# Finding the biaxial strain in the (0001) plane that gives WMoSe4 (P-6m2) a chosen band gap

Our task is to find the biaxial strain in the (0001) plane for which the band gap of WMoSe4 (P-6m2) comes to 0.89 eV, allowing a deviation of 0.01 eV. The calculations are done with LDA in PySCF. The structures themselves come from an earlier relaxation with rev-vdW-DF2, not from the method used for the properties. The available settings are -2, -1, 0, +1 and +2 %. Any answer therefore has to be one of these values.

A first run at 0 % returns 0.84 eV.

The value is below the target. With only one point we cannot yet say in which direction to move, so we try -2 % next and get 0.89 eV.

The value is within the tolerance, which completes the search after two runs.